This section determines the pressure at which the volume per atom of AlAgO2 (R3m) reaches 10.892 Å³, within 0.020 Å³, using PBE calculations in VASP. Runs can be carried out at 0, 1.5, 3 and 4.5 GPa, and at no other setting.

A first calculation at 0 GPa yields 11.098 Å³. Physical reasoning fixes the next step. The present value is too high, and pressure lowers the volume per atom, so the search continues with 1.5 GPa, giving 10.988 Å³. Following a straight line through the two latest results leads to about 2.8 GPa. The nearest setting, 3 GPa, produces 10.884 Å³. This value lies within the tolerance of the target, so the search stops here.